For Nb2NiSnO8 (C2/m), we are looking for the biaxial strain in the (001) plane that gives a strain normal to the plane of −0.64 % within 0.07 %. Each run is a PBE calculation in VASP 6.6.1. Runs are only possible at -1, -0.5, +0.5 and +1 %.

First up is the run at −0.5 %, which gives 0.33 %. So far the result is too high. Since a crystal that is stretched in a plane usually gets thinner across it, we moved to +1 % next, and that gave −0.65 %. This is close enough to the target of −0.64 %, and we stop after two runs.